We're looking through 11 crystals of four elements for a volume per atom of 16.438 Å³, with a tolerance of 0.700 Å³. The volume per atom of each candidate is calculated with PBEsol in VASP as we go. Each candidate comes with a known mean atomic mass:

```
candidate	mean atomic mass (u)
Hf2Ti3CN4 (R-3m)	56.86
Cd3HgTeSe3 (P3m1)	112.79
Ga4InBN6 (Cm)	40.71
ZnCd3Sn2O8 (Pm)	54.86
CuGeSbSe (R3m)	84.23
Hg6TeSeS4 (P3m1)	128.20
LaSmCu2Rh2 (Imm2)	103.70
Zr2HfSiO8 (I-4)	43.08
DyZnPO (R-3m)	68.71
Cd5PbSe3S3 (Cm)	91.86
Sc2MnFeSi2 (P-4m2)	42.81
```

Going by earlier results for crystals of four elements, those whose mean atomic mass is higher mostly have a volume per atom that is larger. That steers the next pick. The search opens with Zr2HfSiO8, with a volume per atom of 10.550 Å³. Below the target. Next is DyZnPO, whose mean atomic mass is higher at 68.71 u, giving 16.074 Å³. This is the crystal that meets 16.438 Å³, and we stop.